# Tuning the mean nearest-neighbour distance of GaInAsN (R3m) by pressure

Calculations with rVV10 in the unnamed code are used to find the pressure that brings the mean nearest-neighbour distance of GaInAsN (R3m) to 2.1830 Å, within 0.0010 Å. Calculations can be done at 0, 1, 2, 3 and 4 GPa and at no other setting.

The first value, obtained at 3 GPa, is 2.1646 Å. It is known that pressure usually brings the atoms closer together. With the current value too low, the search continues at 2 GPa, which yields 2.1704 Å. A straight line through the last two runs reaches the target at about -0.2 GPa. The nearest setting available is 0 GPa, which gives 2.1827 Å. The result lies close enough to 2.1830 Å, so the search stops after three runs.